Selecting by elastic constant C11 among crystals that contain barium

I sought, among 11 crystals that contain barium, a crystal with an elastic constant C11 of 98 GPa within 10 GPa. The elastic constant C11 was computed with PBEsol in VASP 6.6.1, one candidate at a time.

I begin with the volume per atom of the candidates, known from earlier calculations and given in the table below.

```
candidate	structure	volume per atom (Å³)
Ba2ZrTiO6	P4mm	13.8
BaSrHfTiO6	F-43m	13.1
Ba2AsCl	R-3m	35.1
BaCa3O	Pm-3m	29.2
Ba2TaSnO6	P4/mmm	14.5
BaGe2	CdI2 type	26.9
BaPd2SbP	P4mm	22.6
Ba3ZrPb2O9	P-3m1	15.4
BaRuO3	cubic perovskite	12.7
BaGe2PbO6	Fm-3m	11.6
BaSrF4	R-3m	17.6
```

In earlier results for crystals that contain barium, the volume per atom and the elastic constant C11 have mostly moved in opposite directions, a larger volume per atom going with a lower elastic constant C11. I follow this trend in picking the next candidate.

1. The search starts with Ba2ZrTiO6. Its elastic constant C11 is 304 GPa.
2. Too high. The next choice is therefore BaCa3O, with a larger volume per atom of 29.2 Å³. Its result is 24 GPa.
3. From the last two results, a linear estimate gives a volume per atom of about 25.1 Å³ for the target. The candidate left with the closest volume per atom is BaGe2 (26.9 Å³), and it gives 92 GPa.

The search is over: this is the crystal that meets the target of 98 GPa.